Among 12 sheets that contain antimony, one with a minimum direct gap of 0.38 eV, within 0.03 eV, was sought. Candidates were calculated one after another with PBE+D3, using CP2K 2026.2. Values of mean nearest-neighbour distance from earlier calculations were available for all candidates and are given below.

| candidate | form | mean nearest-neighbour distance (Å) |
|---|---|---|
| Cd2SbPS6 | single layer | 2.320 |
| BiSbTe2Se | parallel, Te over Te | 3.039 |
| InBi2SbS6 | 2 layers | 2.589 |
| Sb2S3 | 2 layers | 2.734 |
| BiSbSe3 | single layer | 2.861 |
| Sb2Se3 | 2 layers | 2.858 |
| Bi3SbTe4SeS | single layer | 2.982 |
| Sb2Te3 | 3 layers | 3.069 |
| Bi3SbTe6 | 2 layers | 3.092 |
| Sb4Te3Se2S | 2 layers | 2.922 |
| BiSbS3 | single layer | 2.728 |
| BiSbTe3 | 2 layers | 3.082 |

Earlier results for sheets that contain antimony showed that those with a larger mean nearest-neighbour distance mostly had a smaller minimum direct gap, and this guided the choice of candidates.

The search began with Sb2S3, which gave 0.54 eV. Since the value exceeded the target, the next candidate was Sb2Se3, with a larger mean nearest-neighbour distance of 2.858 Å. Its result was 0.37 eV. The search ended here, since this was the crystal that had been sought.